Finding the share of Cl replaced by F at which NaCl (rock salt) reaches a wanted volume per atom

At which share of Cl replaced by F does the volume per atom of NaCl (rock salt) reach 22.0 Å³, within 0.5 Å³? We answer this with PBEsol calculations in Quantum ESPRESSO. Runs can be performed at 0, 25, 50, 75 and 100 %, but not at any intermediate setting.

Starting at 50 %, we obtain 18.1 Å³.

This is too low, and one run does not show which way to go, so we try 75 %, which gives 15.5 Å³.

The last step went the wrong way, so we try 25 %, on the other side, which gives 20.2 Å³.

By a linear estimate the target lies near 6 %. The nearest setting we can use is 0 %, which gives 22.1 Å³.

This lies within the tolerance, which completes the search.